The mean nearest-neighbour distance is calculated with PET-OMat-S in UPET for one candidate at a time, until one of 13 crystals that contain cobalt gives 2.466 Å within 0.020 Å. The following table gives the mean atomic mass of each candidate, known in advance.

| candidate | mean atomic mass (u) |
|---|---|
| Co2IrRuSi8 (R3m) | 53.0 |
| GaFe2Co3 (P4/mmm) | 59.7 |
| CaZrCo2O6 (P4/mmm) | 34.5 |
| Fe3Co5B4 (Amm2) | 42.1 |
| CoNi2Pd (I-4m2) | 70.7 |
| ZrCo6Si5Ge (P6mm) | 50.6 |
| GaCoCu2 (Heusler) | 63.9 |
| Al6CoRh5 (Cmmm) | 61.3 |
| CoNi2Ru (P-6m2) | 69.3 |
| Fe3Co (R-3m) | 56.6 |
| CoNiRuSi6 (P3m1) | 43.0 |
| CoNiPd2 (Pmmm) | 82.6 |
| CoPd2RuSi8 (R-3m) | 49.8 |

In choosing among the candidates, use is made of the observation that, for crystals that contain cobalt, a higher mean atomic mass mostly goes with a larger mean nearest-neighbour distance.

The search starts with Co2IrRuSi8, for which 2.361 Å is obtained. The result is too low. Al6CoRh5, whose mean atomic mass is higher at 61.3 u, follows and gives 2.555 Å. A straight line through the last two points meets the target at a mean atomic mass of about 57.5 u. The nearest remaining crystal is Fe3Co (56.6 u), which gives 2.464 Å. With three runs made in total, this crystal is identified as the one sought.